Which of 8 crystals of space group R3m that contain phosphorus has a maximum zone-centre phonon frequency without LO shift of 405.70 cm⁻¹, within 5.00 cm⁻¹? We calculate the maximum zone-centre phonon frequency without LO shift with PBE in VASP, one candidate at a time. Earlier calculations give the volume per atom of each candidate, as the following table lists.

\begin{tabular}{lr}
\hline
candidate & volume per atom (Å³) \\
\hline
Ga2In3As3P2 & 26.0 \\
Al2In3As2P3 & 25.3 \\
Al5AsP4 & 21.4 \\
Ga4InAs2P3 & 23.1 \\
Al5As3P2 & 22.4 \\
Ga5AsP4 & 21.4 \\
In2SbP & 31.3 \\
Ga2SbP & 25.3 \\
\hline
\end{tabular}

Earlier results for crystals of space group R3m that contain phosphorus guide the search. In these crystals, the maximum zone-centre phonon frequency without LO shift is mostly lower when the volume per atom is larger.

1. The first candidate, Al5As3P2, gives 441.00 cm⁻¹.
2. The result lies above the target. We therefore turn to Ga2SbP, whose volume per atom of 25.3 Å³ is larger, and obtain 327.61 cm⁻¹.
3. A straight line through the last two results puts the target at a volume per atom of about 23.3 Å³. Among the crystals left, Ga4InAs2P3 comes nearest with 23.1 Å³, and it gives 353.72 cm⁻¹.

The search ends here without a match. The results so far, together with the rule that guides the search, place the wanted crystal at a volume per atom between 22.4 Å³ and 23.1 Å³, but none of the untried candidates falls in that range. The closest result is that of Al5As3P2, at 441.00 cm⁻¹.